**Selection of a crystal by maximum atomic spin moment from sheets that contain bromine**

We screen 13 sheets that contain bromine for a maximum atomic spin moment of 2.191 μB, within 0.200 μB, calculating one candidate after another with PBE in VASP 6.6.1.

Each candidate's mean nearest-neighbour distance, as obtained in earlier calculations, is given in the table.

```
candidate  mean nearest-neighbour distance (Å)
VIBrO                                     2.15
CoNiBr4                                   2.56
VBrN                                      2.17
CrGaBr6                                   2.52
Cu2ReBr6                                  2.39
GdYBr6                                    2.82
CrAlBr6                                   2.52
VBrO                                      2.15
GdLuBr6                                   2.77
LaGdBr6                                   2.86
VBiBr6                                    2.60
VAsBr                                     2.52
CrNiBr6                                   2.48
```

Earlier results for sheets that contain bromine show that those with a larger mean nearest-neighbour distance mostly have a larger maximum atomic spin moment, which guides the choice. VIBrO comes first and gives 1.068 μB. To raise the result, VBrN is chosen for its larger mean nearest-neighbour distance of 2.17 Å. It gives 1.135 μB. Too low, so we move to a larger mean nearest-neighbour distance: Cu2ReBr6, with 2.39 Å, gives 2.195 μB. The result meets the target of 2.191 μB within tolerance, and the search ends with this crystal after three runs.